Out of 10 films that contain tungsten, which one has a surface energy of 2.34 J/m², to within 0.06 J/m²? I calculated the candidates one by one with PBEsol in the unnamed code. From earlier calculations, the mean nearest-neighbour distance of each candidate is already known:

```
candidate       crystal structure    film  mean nearest-neighbour distance (Å)
WMoSi3Ge(010)                Amm2   9.1 Å                                 2.53
WSiO4(110)                 I4_1md   8.7 Å                                 1.74
AlWO4(110)                   C2/m  14.5 Å                                 1.87
TaWSi4(010)                  Cmmm  12.0 Å                                 2.56
Ta3WMo2(110)               P4/mmm   6.8 Å                                 2.74
TiWSi2Ge2(110)               F222   6.2 Å                                 2.50
WMoN2(10-10)                P-3m1   7.3 Å                                 2.09
W2CO(11-20)                  P3m1   7.3 Å                                 2.01
TaNb2WO8(010)                Cmm2  10.5 Å                                 1.95
SrW2O6(010)                  C2/m   4.4 Å                                 1.88
```

In films that contain tungsten, the mean nearest-neighbour distance and surface energy have tended to move together in earlier results: a larger mean nearest-neighbour distance mostly means a higher surface energy. That guides the search. Starting with TaWSi4(010), the calculated surface energy is 2.49 J/m². Since the result is too high, I moved to a crystal with a smaller mean nearest-neighbour distance, namely TiWSi2Ge2(110) (2.50 Å), which gives 2.15 J/m². The linear estimate from the last two results is a mean nearest-neighbour distance of roughly 2.53 Å. WMoSi3Ge(010), with 2.53 Å, is the closest of those left, and its result is 2.32 J/m². With this result the crystal counts as a match for 2.34 J/m², and no further candidates need to be checked.